### ScTaB4 (Pmmm): finding the share of B replaced by P that gives the wanted lattice parameter c

This page records a search for the share of B replaced by P that brings the lattice parameter c of ScTaB4 (Pmmm) to 5.3827 Å (tolerance 0.0200 Å), using MACE-MPA-0 in MACE. I have 0, 6.25, 12.5 and 25 % to choose from when setting up runs, and nothing in between.

At 6.25 % the result is 5.4447 Å.

That is too high, and one run does not show which way to go, so I tried 0 %. It gives 5.3853 Å.

The target of 5.3827 Å is met within the tolerance, and the search stops.